The longitudinal speed of sound of 15 crystals that contain hafnium is to be calculated with PET-OMat-S in UPET, one candidate at a time, until one meets 5.12 km/s within 0.10 km/s.

The candidates and their mean nearest-neighbour distances, known from earlier calculations, are listed below.

<table>
<tr><th>candidate</th><th>mean nearest-neighbour distance (Å)</th></tr>
<tr><td>ScZrHf2 (Pmm2)</td><td>3.151</td></tr>
<tr><td>ZrHf2CN2 (P3m1)</td><td>2.264</td></tr>
<tr><td>HfSi4GeN8 (P1)</td><td>1.768</td></tr>
<tr><td>HfNbC2 (P4/mmm)</td><td>2.282</td></tr>
<tr><td>Hf2SiN3 (C2/m)</td><td>2.056</td></tr>
<tr><td>HfVO4 (Pmn2_1)</td><td>1.927</td></tr>
<tr><td>SrHfN2 (R-3m)</td><td>2.357</td></tr>
<tr><td>ZrHfTi2Si4Ge4 (P2)</td><td>2.619</td></tr>
<tr><td>Hf4Ni7Ge6 (Im-3m)</td><td>2.537</td></tr>
<tr><td>Hf3TaC4 (R-3m)</td><td>2.287</td></tr>
<tr><td>HfVO4 (P2_1/c)</td><td>1.970</td></tr>
<tr><td>Hf2TaNbWC5 (Cm)</td><td>2.232</td></tr>
<tr><td>ZrHf3 (P-6m2)</td><td>3.135</td></tr>
<tr><td>HfMoO4 (P2_1)</td><td>2.083</td></tr>
<tr><td>Hf2Ni8As3P (Amm2)</td><td>2.361</td></tr>
</table>

Earlier results for crystals that contain hafnium show that those with a larger mean nearest-neighbour distance mostly have a lower longitudinal speed of sound, and this guided the choice of candidates. We begin with Hf2SiN3, which gives 6.20 km/s. The result is above the target, so Hf4Ni7Ge6, with a larger mean nearest-neighbour distance of 2.537 Å, is calculated next and gives 4.70 km/s. A straight line through the last two results puts the target at a mean nearest-neighbour distance of about 2.402 Å. Of the remaining candidates, Hf2Ni8As3P comes closest (2.361 Å), and it gives 5.18 km/s. The search thus ends with this crystal as the one that was sought.